This search looks for the pressure at which SnSiO4 (R-3m) reaches a density of 2.75 g/cm³, within 0.01 g/cm³. I ran the calculations with PBEsol in CP2K 2026.2. The available settings are limited to 0, 2, 4 and 8 GPa, and I have no runs at any other value.

At 4 GPa, the first result was 2.65 g/cm³. So far the result is too low. It is known that pressure raises the density. On that basis I continued with 8 GPa, which gave 2.74 g/cm³. The result lies within the tolerance of the target, so no further runs are needed.